Searching among crystals of four elements for a target volume per atom

The search covers 8 crystals of four elements, of which one with a volume per atom of 21.239 Å³, to within 0.500 Å³, is required. Each candidate is calculated individually with LDA in CP2K.

For each candidate, the mean atomic mass is already available and is listed below.

```
candidate   structure  mean atomic mass (u)
Si3GeSn2C4        R3m                    44
InSbTe2Se      P2_1/m                   114
Zr3TiSe2O6         Pm                    48
Al8Ni6CuAg       Cmmm                    46
Si2Ge3Sn2C        R3m                    65
RbLaSn2O6       I-42m                    56
MgAl2GeC         P3m1                    33
Sn2TeSe2S        P3m1                    93
```

Among crystals of four elements, a higher mean atomic mass has in earlier results mostly gone together with a larger volume per atom. The search draws on this tendency. Al8Ni6CuAg is calculated first and gives 11.897 Å³. Being too low, this value points to a crystal with a higher mean atomic mass. Sn2TeSe2S, with 93 u, is calculated next and gives 25.159 Å³. This result is too high, so a crystal with a lower mean atomic mass is taken next: Si2Ge3Sn2C, with a mean atomic mass of 65 u. It gives 20.935 Å³. With this value, the crystal meets the target of 21.239 Å³ and the search is complete after three runs.